Mean nearest-neighbour distance of WMoN2 (P-3m1) as a function of biaxial strain in the (11-20) plane

For WMoN2 (P-3m1), we look for the biaxial strain in the (11-20) plane at which the mean nearest-neighbour distance equals 2.194 Å within a tolerance of 0.001 Å. The answer is found by running PBE calculations in VASP at several settings. Because runs are possible only at 0, +1, +2 and +3 %, any setting outside this list lies beyond what the data set can address.

Starting at +1 %, the value obtained is 2.186 Å. The result up to here was too low. Given that stretching a crystal usually moves its atoms apart, the appropriate next setting was +2 %, and it gave 2.195 Å. As this lies within the tolerance of the target, the search ended at this point. By interpolation between the calculated points, the value would be exactly 2.194 Å at about +1.89 %.